Our aim is to find the pressure at which ScInCdO4 (R3m) has a lattice parameter c of 27.50 Å, within 0.04 Å. To this end we carry out a series of PBE calculations in CP2K. The only settings at which we can run the calculation are 0, 3, 6 and 12 GPa.

Starting at 0 GPa, we obtain 28.26 Å. So far the result is too high. Physics tells us that pressure usually shortens the lattice parameters, and following that hint we move to 6 GPa, where the value comes out at 27.86 Å. If we draw a straight line through the last two results, it meets the target at roughly 11.4 GPa. We therefore run at 12 GPa, the closest setting available, and obtain 27.52 Å. Since this is within the tolerance of the target, the search ends at this point.